### A search through crystals that contain antimony for a wanted value of shear modulus

The task is to find, among 11 crystals that contain antimony, one whose shear modulus is 27.0 GPa to within 2.0 GPa. Each candidate is calculated in turn with PET-OMat-S in UPET. Before the search, we gather the mean nearest-neighbour distance of each candidate from earlier calculations into a table.

| candidate | structure | mean nearest-neighbour distance (Å) |
|---|---|---|
| Al4Ga2Sb3AsP2 | Pm | 2.503 |
| Al3GaIn2Sb2As4 | Cm | 2.548 |
| Na5Sb5P6H2 | Cm | 2.473 |
| AlBSbAs | Pm | 2.277 |
| Zr4Co4Sb3P | P-43m | 2.578 |
| AlIn5Sb6 | Cm | 2.813 |
| Ga3SbP2 | I-4m2 | 2.459 |
| GaIn2SbAs2 | Cm | 2.602 |
| Ga3InSb2As2 | Amm2 | 2.591 |
| Al2GaIn2Sb5 | Imm2 | 2.731 |
| TaAl2SbO8 | Cm | 1.877 |

We can be guided by a trend seen before in crystals that contain antimony: those with a larger mean nearest-neighbour distance mostly have a lower shear modulus.

Starting with Al3GaIn2Sb2As4, we find a shear modulus of 30.1 GPa. The result is above the target. The next candidate should have a larger mean nearest-neighbour distance, so we take Zr4Co4Sb3P (2.578 Å) and obtain 81.9 GPa. For Zr4Co4Sb3P the result moved the wrong way. The mean nearest-neighbour distance is a useful guide but not a complete one, so we continue. We are above the target, so we move to AlIn5Sb6, with a larger mean nearest-neighbour distance of 2.813 Å. Its result is 17.7 GPa. From a straight line through the last two results we estimate a mean nearest-neighbour distance of 2.779 Å. The nearest candidate left is Al2GaIn2Sb5, with 2.731 Å, giving 22.9 GPa. A straight line through the last two results puts the target at a mean nearest-neighbour distance of about 2.666 Å. Of the remaining crystals, GaIn2SbAs2 comes nearest (2.602 Å), and it gives 25.4 GPa. Since this crystal meets the target, the search is finished after five runs.